**On the pressure required for a target lattice parameter c in LiAlO2 (R-3m)**

For LiAlO2 (R-3m), the pressure is sought at which the lattice parameter c comes to 13.6026 Å, with a tolerance of 0.0200 Å. Each run uses rigid-ion Morse as implemented in LAMMPS 22 Jul 2025. The available runs are restricted to the settings 0, 3, 6 and 12 GPa.

The initial run is made at 6 GPa and gives 13.7647 Å.

It is known that pressure usually shortens the lattice parameters. With the present value too high, the appropriate next setting is 12 GPa, and it gives 13.5892 Å.

The result agrees with the target of 13.6026 Å within the tolerance, so no further run is needed.

From interpolation between the runs, exactly 13.6026 Å corresponds to a setting of about 11.54 GPa.